Which of 9 crystals that contain gallium has a maximum zone-centre phonon frequency without LO shift of 321 cm⁻¹, within 20 cm⁻¹? To answer this, the maximum zone-centre phonon frequency without LO shift was calculated for one candidate at a time with MACE-MPA-0 in MACE 0.3.16. From earlier calculations, the volume per atom is already known for every candidate. These values are collected below.

| candidate | volume per atom (Å³) |
|---|---|
| Sr2GaAgO4 (P4/mmm) | 15.9 |
| MnGa2O4 (spinel) | 11.3 |
| Li3GaMo2As2O14 (P-1) | 12.0 |
| YGaN2 (R-3m) | 12.2 |
| NbGaGeC (P3m1) | 17.0 |
| Ga2CdBi2 (Cmmm) | 27.6 |
| YGa5N6 (Cm) | 12.6 |
| Ga2SbP (R3m) | 25.3 |
| GaAgAsCl (I2_12_12_1) | 27.3 |

In earlier results for crystals that contain gallium, a larger volume per atom usually came with a lower maximum zone-centre phonon frequency without LO shift. Candidates were selected with this in mind.

For YGa5N6, the first candidate, the result is 650 cm⁻¹. As the value is above the target, Ga2SbP is chosen next for its larger volume per atom of 25.3 Å³, and it gives 333 cm⁻¹. The search thus ends with this crystal, which meets the target within the tolerance.